Target mean nearest-neighbour distance search across crystals of three elements

This search covers 10 crystals of three elements. The aim is a mean nearest-neighbour distance of 2.64 Å, within 0.04 Å, calculated with PBE in CP2K 2026.2, one crystal after another. The mean atomic mass is already known for every candidate:

| candidate | mean atomic mass (u) |
|---|---|
| Ti2PBr (P-6m2) | 51.65 |
| NiPd3Ge4 (Pm) | 83.56 |
| NaLi2F3 (Immm) | 15.64 |
| Pb2TeSe (R-3m) | 155.24 |
| CdRh2Ge3 (Fmm2) | 89.35 |
| ZnAlGa (P4mm) | 54.03 |
| CaZrO3 (P4mm) | 35.86 |
| Cd2TeS (P4/mmm) | 96.12 |
| TaMoO4 (P-42_1m) | 56.82 |
| Cs2SeBr6 (Fm-3m) | 91.58 |

Within crystals of three elements, earlier results show that a higher mean atomic mass mostly means a larger mean nearest-neighbour distance. The search relies on this rule for these crystals only. Cs2SeBr6 goes first, with a mean nearest-neighbour distance of 2.92 Å. That is too high, so we move to a crystal with a lower mean atomic mass: TaMoO4, at 56.82 u. It gives 1.99 Å. We fit a straight line to the last two results and find a mean atomic mass of about 81.11 u. Among the rest, NiPd3Ge4 (83.56 u) is nearest. It gives 2.48 Å. The linear estimate from the last two results points to a mean atomic mass near 92.29 u. The closest remaining candidate is CdRh2Ge3, at 89.35 u. Result: 2.66 Å. This is the crystal we want, and the search ends.